**How pressure controls the lattice parameter b of PdPtTe2Se2 (Pm)**

Goal of this search: a lattice parameter b of 3.9630 Å for PdPtTe2Se2 (Pm), with a tolerance of 0.0008 Å. The setting varied is pressure. Calculations use PBE in CP2K. The choice of settings is fixed. Calculations can be done at 0, 0.5, 1 and 1.5 GPa, and at no other values.

We start at 0 GPa. The result is 3.9681 Å.
We know that pressure usually shortens the lattice parameters. The current value is too high. This points to 0.5 GPa as the next setting. The result is 3.9628 Å.
Close enough. The target of 3.9630 Å is reached, and the search ends after two runs.